We search 15 crystals of space group Pm for one with a bulk modulus of 83.2 GPa to within 5.0 GPa, computing each candidate in turn with PET-OMat-S in UPET. The table lists the volume per atom for every candidate, taken from previous calculations.

```
candidate     volume per atom (Å³)
Ni2PtSi2Ge                    13.3
Al2Ga4As5N                    21.0
Pd3PtGe4                      16.7
Cu3TeSe                       18.4
Pd4Ir4Si5Ge3                  15.4
AlGaB2N4                       8.6
CoPt7Si8                      14.9
Ni3Pd3Sn2                     14.8
CoPtSi2                       13.5
Ta2CrMoP4                     15.0
NiPdPt2Si4                    14.5
Si7Ge                         20.8
In3BAs4                       25.1
Si3Ge8C                       20.5
Pd2Pt2Si3Ge                   15.6
```

The choice of the next candidate follows a trend seen in earlier results for crystals of space group Pm: a larger volume per atom mostly accompanies a lower bulk modulus.

The first candidate is Al2Ga4As5N, with a bulk modulus of 69.0 GPa. The value is too low. Next comes Si7Ge, with a smaller volume per atom of 20.8 Å³, giving 82.1 GPa. This crystal meets the target of 83.2 GPa within the tolerance, so the search stops here.